We search for the strain along [001] under uniaxial stress that brings the uniaxial stress of Fe6PdPt (P4/mmm) to 1.0 GPa ± 0.1 GPa. All runs use PBEsol in the unnamed code. Calculations can be done at -1.5, -0.75, +0.75 and +1.5 % only.

The search begins at +0.75 %, which gives 0.5 GPa.

The value so far is too low. Since more stretching needs more tensile stress, the next setting is +1.5 %. It gives 1.0 GPa.

The result meets the target of 1.0 GPa within the tolerance. The search ends after two runs.